There are 11 films with (111) faces that contain platinum to choose from. We look for one with a work function of 5.142 eV, within 0.020 eV. The work function is calculated with r2SCAN in the unnamed plane-wave code, one candidate at a time. The mean nearest-neighbour distance of each candidate was calculated earlier. The next table gives these values.

| candidate | crystal structure | film | mean nearest-neighbour distance (Å) |
|---|---|---|---|
| CoPt3(111) | Cu3Au type | 11.1 Å | 2.6845 |
| MnPt3(111) | Cu3Au type | 6.8 Å | 2.7380 |
| GdZrPt6(111) | – | 9 Å, Zr at the surface | 2.7980 |
| TiPt3(111) | Cu3Au type | 9.0 Å | 2.6267 |
| VPt3(111) | Cu3Au type | 13.6 Å | 2.6882 |
| Cu3Pt(111) | Cu3Au type | 8.6 Å | 2.5715 |
| Ti2Co3Pt15(111) | – | 11 Å, Ti at the surface | 2.6840 |
| Zn2Co3Pt15(111) | – | 11 Å, Zn at the surface | 2.6890 |
| InPt3(111) | Cu3Au type | 9.2 Å | 2.7893 |
| GdScPt6(111) | – | 9 Å, Sc at the surface | 2.8130 |
| Fe2Co3Pt15(111) | – | 11 Å, Fe at the surface | 2.6858 |

Earlier data on films with (111) faces that contain platinum help here. In these, the work function is mostly smaller where the mean nearest-neighbour distance is larger. This tells us which candidate to try.

1. Fe2Co3Pt15(111) is calculated first. Its work function is 5.356 eV.
2. The last result is too high. We therefore try InPt3(111), whose mean nearest-neighbour distance of 2.7893 Å is larger. This gives 4.921 eV.
3. A linear estimate from the last two results points to a mean nearest-neighbour distance near 2.7367 Å. The closest remaining candidate is MnPt3(111) (2.7380 Å). The result is 5.157 eV.

The result is close enough to the target. This crystal is the answer.